The task is to find the share of Cd replaced by Mg at which the lattice parameter a of CdPbO2 (P4mm) reaches 4.116 Å, within 0.010 Å. r2SCAN+rVV10 calculations in the unnamed code provide the answer. The available runs cover 0, 33.3, 50 and 83.3 % and no settings in between.

A first calculation at 83.3 % returns 4.005 Å. The first run takes the outermost setting and undershoots the target. With settings available on one side only, 33.3 % comes next and produces 4.121 Å. The result lies within the tolerance, which ends the search after two runs. Interpolating between the runs, exactly 4.116 Å would occur at about 35.5 %.